Using PBEsol in SIESTA 5.4.2, we calculate the electron affinity of 8 films with (100) faces that contain arsenic one at a time until one lies within 0.030 eV of 3.546 eV.

The table below lists the band gap of each candidate from earlier calculations.

| candidate | crystal structure | film | band gap (eV) |
|---|---|---|---|
| AlGa2AsP2(100) | I-4m2 | 3.9 Å | 1.78 |
| Al2GaAsP2(100) | Imm2 | 11.7 Å | 1.04 |
| AlGa4As5(100) | Imm2 | 6.0 Å | 0.22 |
| InBAsP(100) | Pmn2_1 | 3.7 Å | 1.31 |
| AlIn4As5(100) | I-4m2 | 4.3 Å | 1.58 |
| In2BAsP2(100) | I-4m2 | 3.8 Å | 0.31 |
| CuAsS(100) | Pnma | 11.3 Å | 0.24 |
| Al3SbAs2(100) | Imm2 | 4.1 Å | 1.77 |

For films with (100) faces that contain arsenic, earlier results link a larger band gap to a smaller electron affinity in most cases. The choice of candidates follows this rule.

1. For In2BAsP2(100), the first candidate, the calculation gives 4.072 eV.
2. Since the value is above the target, the next choice is Al2GaAsP2(100), whose band gap is larger at 1.04 eV. The result is 4.323 eV.
3. Al2GaAsP2(100) went the wrong way relative to the target. The band gap does not tell the whole story, so the search continues. Since the value is above the target, the next choice is AlGa2AsP2(100), whose band gap is larger at 1.78 eV. The result is 3.559 eV.

The search ends with this crystal, which meets the target after three runs.